To find the strain along [1-100] under uniaxial stress giving InSb (wurtzite) a transverse strain of -0.168 % (tolerance 0.040 %), a series of r2SCAN calculations was run in VASP. Permitted settings for the runs: -1.5, -0.75, +0.75 and +1.5 %.

Run 1 at +1.5 % gives -0.341 %. So far the value is too low. It is known that a crystal that is stretched in one direction usually shrinks across it. The next setting is therefore +0.75 %, which gives -0.174 %. The result is within the tolerance, so no further runs are needed. Total: two runs.